### Selecting from crystals that contain nitrogen by density

Which of 9 crystals that contain nitrogen has a density of 8.4 g/cm³, within 0.4 g/cm³? We calculate the density with r2SCAN+D3(BJ) in the unnamed plane-wave code, one candidate at a time. The mean atomic mass of each candidate, known beforehand, appears below.

| candidate | structure | mean atomic mass (u) |
|---|---|---|
| H2C4SN | P2_1/c | 12 |
| AlN | wurtzite | 20 |
| NbMoN2 | P-6m2 | 54 |
| Si2GeSn3N8 | Cm | 43 |
| Hf3VN4 | Pm-3m | 80 |
| H5C4SNO4 | P-1 | 11 |
| Te2H3C4NO | P-1 | 31 |
| HfVN2 | P4/mmm | 64 |
| HfN | rock salt | 96 |

For crystals that contain nitrogen, earlier results link a higher mean atomic mass to a higher density in most cases. The search uses this to pick candidates.

1. We start with H5C4SNO4. Its density comes out as 1.8 g/cm³.
2. The value is too low. Next comes NbMoN2, with a higher mean atomic mass of 54 u, and it gives 8.7 g/cm³.

That is within the tolerance, so this crystal is the one sought. The search stops here.